Among 12 crystals of three elements, the aim is a band gap of 1.0 eV within 0.2 eV. Candidates are calculated one after another with PBE+D3(BJ) in the unnamed plane-wave code.

Earlier calculations give the following values of volume per atom for the candidates.

```
candidate   structure  volume per atom (Å³)
CaC4O4       I4_1/amd                  13.7
HfHS2           P-3m1                  15.0
WBr2Cl2          Cmmm                  33.8
CsV3Sb5        P6/mmm                  26.0
H4C2O          P2_1/c                   9.1
H2C2O            P2_1                  10.5
GeSb4Te7        P-3m1                  30.6
ZrBiSe3          P3m1                  27.2
H4CO       P2_12_12_1                   8.4
Sn5Se4S6           P1                  23.8
Zr2BAs3          P3m1                  18.4
Ga4SeS3        Pmn2_1                  22.3
```

For crystals of three elements, earlier results point to a trend: a larger volume per atom mostly comes with a smaller band gap. The choice of candidates follows it. First comes H4CO, whose band gap comes out as 5.6 eV. Too high. Moving to a larger volume per atom, the next choice is CsV3Sb5 (26.0 Å³), which yields 0.0 eV. The last two results, joined by a straight line, point to a volume per atom of about 22.9 Å³. Taking Ga4SeS3 (22.3 Å³), the closest remaining, gives 1.4 eV. According to a straight line through the last two results, the target corresponds to a volume per atom near 23.4 Å³. Sn5Se4S6, whose volume per atom of 23.8 Å³ is closest among those left, yields 0.9 eV. The target is met by Sn5Se4S6, at 0.9 eV.